Finding the share of Se replaced by S that gives CdPb3Te2Se2 (R-3m) a chosen lattice parameter a

Calculations with r2SCAN in VASP are used to find out at which share of Se replaced by S the lattice parameter a of CdPb3Te2Se2 (R-3m) equals 7.5956 Å, within 0.0060 Å. Only the following settings are available for runs: 0, 33.3, 50, 83.3 and 100 %.

At 100 %, the starting point, the result is 7.5320 Å.

An initial calculation at the limit of the range gave a value below the target. Only settings in one direction are therefore left, and 50 % follows with 7.5966 Å.

This is within the tolerance, so 50 % is our answer, with a value of 7.5966 Å after two runs.